### Finding the biaxial strain in the (0001) plane that gives ZnCdSe2 (P3m1) a target volume per atom

The goal is a volume per atom of 27.11 Å³, within 0.08 Å³, for ZnCdSe2 (P3m1), and the setting we vary is the biaxial strain in the (0001) plane. All runs use PBE in GPAW. Runs are only possible at the following settings: 0, +1.2, +2.4 and +3.6 %.

Starting from +2.4 %, the result is 27.33 Å³.

Our current value is too high. Physics points the way here: stretching a crystal usually gives it more volume. Following that, we moved to 0 % and obtained 26.49 Å³.

The target now lies between the results at 0 % and +2.4 %, so the next run is at +1.2 %, between the two. It gives 26.91 Å³.

Between the neighbouring settings +1.2 % and +2.4 % the result passes the target of 27.11 Å³, yet neither of them lands within the tolerance. The closest we can get is +1.2 %, which gives 26.91 Å³. A linear estimate between the two places the target at about +1.8 %.